Screen of crystals that contain selenium by Young's modulus

For 12 crystals that contain selenium, the question is which one has a Young's modulus of 84.8 GPa, give or take 4.0 GPa. The Young's modulus of each candidate is calculated in turn with PET-OMAD-S in UPET. For each candidate, the volume per atom is already known from earlier calculations:

```
candidate	volume per atom (Å³)
Pd4Te5Se3 (R3)	22.10
TiMoSeS (P3m1)	15.00
GeSn2Te2Se (P3m1)	27.77
ZnHgSe2 (Pmn2_1)	25.31
SrPb3Se4 (Pm-3m)	28.79
Mg3Sn3SeS5 (P3m1)	21.02
Mg3SeS2 (Imm2)	23.68
Cd4Hg4Te3Se4S (R3m)	30.23
Ca4SeO3 (Pm-3m)	17.08
GaIn2Se3 (P-3m1)	23.28
Sn6SeS5 (P-3m1)	24.05
GeSeS (Pc)	25.07
```

Among crystals that contain selenium, a larger volume per atom has mostly gone with a lower Young's modulus in earlier results, and the search uses this as a guide.

Starting with Mg3SeS2, the calculation gives 42.0 GPa. Since the value is below the target, a candidate with a smaller volume per atom is chosen: Pd4Te5Se3, at 22.10 Å³. Its result is 65.6 GPa. A straight line through the last two results puts the target at a volume per atom of about 20.81 Å³. Of the remaining candidates, Mg3Sn3SeS5 comes nearest (21.02 Å³), and it gives 86.5 GPa. This crystal is the one that was looked for, found after three runs.